For Re (hcp), a mean nearest-neighbour distance of 2.6826 Å is targeted, with a tolerance of 0.0020 Å. The share of Re replaced by Ru is varied, and each setting is calculated with SevenNet-l3i5 in SevenNet 0.13.0. The calculations are available only at the following settings: 0, 16.7, 66.7, 83.3 and 100 %.

At 100 %, the result is 2.6703 Å. The first run was made at an extreme setting. Its result was too low. This left only the settings on one side as candidates. The next choice was 66.7 %, which gave 2.6822 Å. This value is within the tolerance. The search ends after two runs.